We searched for the biaxial strain in the (110) plane at which RhO2 (rutile) had a volume per atom of 10.020 Å³, allowing a deviation of 0.030 Å³. All runs used PBEsol in the unnamed code. We restricted ourselves to -4.5, -3, -1.5 and 0 %, because no calculations could be carried out at any other setting.

At 0 %, the first calculation gave 10.236 Å³. We were too high at this stage. Since stretching a crystal usually gives it more volume, we moved to -3 %, on the side that should correct this. That run gave 9.801 Å³. From the last two points, a straight line gave about -1.5 % for the target. The nearest available setting was -1.5 %. It gave 10.015 Å³. This was within the tolerance, so the search stopped here.

For reference, every run from the steps above is collected here in the order it was carried out.

| strain (%) | volume per atom (Å³) |
|---|---|
| 0 | 10.236 |
| -3 | 9.801 |
| -1.5 | 10.015 |